### Finding the biaxial strain in the (0001) plane at which Zr2Ti3N5 (R-3m) reaches a given mean nearest-neighbour distance

The target is a mean nearest-neighbour distance of 2.1374 Å for Zr2Ti3N5 (R-3m), with a tolerance of 0.0030 Å. The setting to be varied is the biaxial strain in the (0001) plane. All runs use PBEsol in VASP. Runs are possible at -3, -1.5, 0, +1.5 and +3 %, and at no other setting.

A first calculation at 0 % yields 2.1563 Å. So far the result is too high. It is known that stretching a crystal usually moves its atoms apart. The search therefore moves to -1.5 %. The value there is 2.1393 Å. The result is close enough to 2.1374 Å. The search is complete after two runs.